Using PBEsol in the unnamed plane-wave code, we look for the biaxial strain in the (001) plane at which Al4SnO8 (C2/m) has a minimum direct gap of 3.65 eV, give or take 0.01 eV. The workflow supports runs at -1.5, -0.75, 0, +0.75 and +1.5 % and at no other settings.

The first run, at 0 %, gives 3.59 eV. That is too low, and one run does not tell us which way to go, so we try a second run at +0.75 %. It gives 3.53 eV. A straight line through the last two runs reaches the target at about −0.75 %. The nearest available setting is −0.75 %, which gives 3.65 eV. This meets the target of 3.65 eV within the tolerance, so no further runs are needed.